**On the biaxial strain in the (0001) plane needed for a given density in In2O3 (R-3c)**

To find the biaxial strain in the (0001) plane that brings the density of In2O3 (R-3c) to 7.30 g/cm³ within 0.01 g/cm³, runs with PBEsol in VASP are made at several settings. Runs could be performed at -1.5, 0, +1.5 and +3 % and at no other settings.

The first run, at 0 %, gives 7.21 g/cm³.

Here the value was too low, and stretching a crystal usually lowers its density. The next setting chosen on that basis was -1.5 %, giving 7.31 g/cm³.

That result is within the tolerance, and no further runs were needed.

Between the runs, interpolation gives about -1.35 % as the point where 7.30 g/cm³ is reached exactly.